I wanted to find the strain along [1-100] under uniaxial stress at which Zr2TeSe2S (P3m1) has a mean nearest-neighbour distance of 2.679 Å (tolerance 0.001 Å), so I ran the unnamed code with PBE+D3(BJ) at several settings. I can't choose the setting freely. The runs can be done at -2, -1, 0, +1 and +2 % and at no other values.

Starting at 0 %, I got a value of 2.688 Å. The value so far was too high. Since stretching a crystal usually moves its atoms apart, I knew which side to go to, and the next run at -1 % gave 2.684 Å. From a linear estimate based on the last two results, the target should lie near -2.3 %. I ran the closest available setting, -2 %, and got 2.679 Å. That falls within the tolerance, so I did not need further runs. It took three runs in all.